Finding the pressure that gives LiCoSeO (R3m) a chosen lattice parameter a

The pressure is adjusted until the lattice parameter a of LiCoSeO (R3m) lies within 0.0020 Å of 3.1225 Å. Each run uses PBEsol as implemented in VASP. Runs could be carried out at 0, 1.5, 3, 4.5 and 6 GPa and at no other setting.

A first calculation is made at 0 GPa. It yields 3.1480 Å. The value obtained so far was too high. It is known that pressure usually shortens the lattice parameters. The next run therefore used 3 GPa, on the side this points to. It gave 3.1221 Å.

The target was 3.1225 Å, and this result lies within the tolerance. The search therefore ends. Between the runs, the value 3.1225 Å is crossed at about 2.95 GPa, according to interpolation.